# Finding the biaxial strain in the (0001) plane for a target minimum optical phonon frequency in ZrWC2 (P-6m2)

The task is to find the biaxial strain in the (0001) plane that gives ZrWC2 (P-6m2) a minimum optical phonon frequency of 135 cm⁻¹. The result may differ from the target by 1 cm⁻¹. Each run uses PBEsol in GPAW. Runs can be carried out at -2, -1, 0, +1 and +2 % and at no other settings.

A first calculation at -2 % yields 151 cm⁻¹. With the starting setting at the edge of what is available and its result above the target, the search can only proceed in one direction. It moves to -1 %, where the calculation returns 146 cm⁻¹. A straight line through the two latest runs suggests about +1.2 %. The run is made at +1 %, the closest available setting. It gives 136 cm⁻¹. This value is close enough to 135 cm⁻¹. The search ends after three runs.

Here is the complete list of runs described above. They appear in the order in which they were carried out.

| strain (%) | min. optical phonon at Γ (cm⁻¹) |
|---|---|
| -2 | 151 |
| -1 | 146 |
| 1 | 136 |